Our task is to locate the strain along [010] under uniaxial stress that brings the minimum direct gap of In5Sb3P2 (Imm2) to 0.34 eV, within 0.01 eV, by means of HSE06 calculations in VASP 6.6.1. The geometries were not optimized anew: they had been relaxed beforehand with r2SCAN. The admissible settings for a run are -1, 0, +1 and +2 %. No other values can be treated.

At 0 %, the initial run gives 0.38 eV. Because the value is too high and its dependence on the setting is not yet known, a second run follows at +2 %. It gives 0.29 eV. A linear estimate from the last two results places the target near +0.9 %. We therefore run at +1 %, the nearest setting available, and obtain 0.34 eV. This agrees with the target within the tolerance, and the search concludes.